How to find the strain along [100] under uniaxial stress that gives TiNbSi4 (F222) a wanted volume per atom

We want to find the strain along [100] under uniaxial stress at which TiNbSi4 (F222) has a volume per atom of 14.552 Å³, allowing 0.010 Å³ either way. Each run is a calculation with SevenNet-l3i5 in SevenNet. Runs are available at -1.6, -0.8, 0, +0.8 and +1.6 % and at no other settings.

Starting at +1.6 %, the calculation returns 14.602 Å³. A value that is too high can be corrected with some basic physics: stretching a crystal usually gives it more volume. So we move to +0.8 %. This gives 14.550 Å³. That result is close enough to 14.552 Å³, and we can stop.